Matching a desired surface energy within a set of films with (001) faces

This search goes through 8 films with (001) faces to find one with a surface energy of 2.478 J/m² within 0.050 J/m². The calculations use PET-OMat-S in UPET 0.3.1, one crystal at a time. The following table lists the mean nearest-neighbour distance of each candidate, taken from earlier calculations.

| candidate | crystal structure | film | mean nearest-neighbour distance (Å) |
|---|---|---|---|
| CoNiSi2(001) | P2_1 | 13.3 Å | 2.3115 |
| CrAl2FeGe2(001) | P-4m2 | 17.2 Å | 2.5434 |
| LaTiGe2(001) | Cmcm | 10.4 Å | 2.7375 |
| ZrNi4As2(001) | P4_2/mnm | 3.7 Å | 2.4211 |
| Co6Ru(001) | C2/m | 11.0 Å | 2.4388 |
| PbS(001) | rock salt | 6.0 Å | 2.6873 |
| NiSi(001) | Pnma | 13.8 Å | 2.2840 |
| IrO2(001) | rutile | 4.7 Å | 1.9027 |

Earlier results for films with (001) faces show that those with a larger mean nearest-neighbour distance mostly have a lower surface energy. This guides the choice of the next candidate.

Starting with LaTiGe2(001), we obtain a surface energy of 1.158 J/m². That is below the target, so we choose CoNiSi2(001), whose mean nearest-neighbour distance of 2.3115 Å is smaller. It gives 1.142 J/m². This does not follow the rule of thumb: CoNiSi2(001) takes the result away from the target. Other factors besides the mean nearest-neighbour distance play a part, and the search goes on. To bring the value up, we go to a smaller mean nearest-neighbour distance. The candidate IrO2(001), at 1.9027 Å, gives 2.455 J/m². This crystal therefore meets the requirement, which completes the search.